Which of 9 crystals that contain titanium has an effective hole mass of 0.68 mₑ, to within 0.02 mₑ? To find out, the effective hole mass is calculated for one candidate at a time with PBEsol in VASP 6.6.1. The band gap of every candidate is known from earlier calculations and is listed here.

| candidate | band gap (eV) |
|---|---|
| SrTiGaIr (F-43m) | 0.4 |
| Ti5Pt5Si2Ge3 (R3m) | 0.9 |
| BaTiPbO4 (I4mm) | 1.6 |
| La2HfTiO7 (Imma) | 3.1 |
| CaTiO3 (R3m) | 2.3 |
| TiSnO3 (P4mm) | 0.9 |
| TiSnS4 (I-4) | 0.9 |
| Mg4HfTiSe8 (P222_1) | 0.6 |
| Mg2TiGeO6 (C2/m) | 2.2 |

The choice is guided by what earlier results show for crystals that contain titanium: those with a larger band gap mostly also have a larger effective hole mass.

Beginning with CaTiO3, we obtain an effective hole mass of 1.23 mₑ.

Since the value is above the target, a crystal with a smaller band gap comes next. SrTiGaIr, whose band gap is 0.4 eV, yields 0.40 mₑ.

Too low, so we turn to a larger band gap, choosing BaTiPbO4 (1.6 eV), which gives 0.74 mₑ.

To bring the value down, the next choice has a smaller band gap: Ti5Pt5Si2Ge3, at 0.9 eV, giving 0.70 mₑ.

This is the crystal being sought, so the search ends here.